### Finding the pressure that gives TaNb5N6 (R32) a target lattice parameter a

The question here is at which pressure the lattice parameter a of TaNb5N6 (R32) reaches 5.1005 Å, within 0.0020 Å, and we answer it with PET-OMat-S calculations in UPET 0.3.1. Only the settings 0, 3, 6 and 9 GPa are available for runs, so the search is limited to these.

Starting from 0 GPa, the result is 5.1500 Å. Our current value is too high. Physics points the way here: pressure usually shortens the lattice parameters. Following that, we moved to 6 GPa and obtained 5.1171 Å.

A linear estimate based on the last two runs suggests about 9.0 GPa, so the next run is at 9 GPa, which comes out at 5.1017 Å. With that, the result sits within the tolerance of the target, and the search closes after three runs.